For LiHO (P4/nmm), the strain along [110] under uniaxial stress is to be found at which the volume per atom equals 8.182 Å³ to within 0.005 Å³. The question is answered by calculations with PET-MAD-S 1.6+D3(BJ), using UPET 0.3.1. No settings other than -2.4, -1.6, -0.8 and 0 % were considered in the calculations.

The search is started at 0 %, where 8.247 Å³ is obtained. The next run used −1.6 %, which gave 8.181 Å³. This setting was chosen on the side indicated by physics, since stretching a crystal usually gives it more volume and the preceding value was too high. This value lies within the tolerance, so the search was concluded after two runs.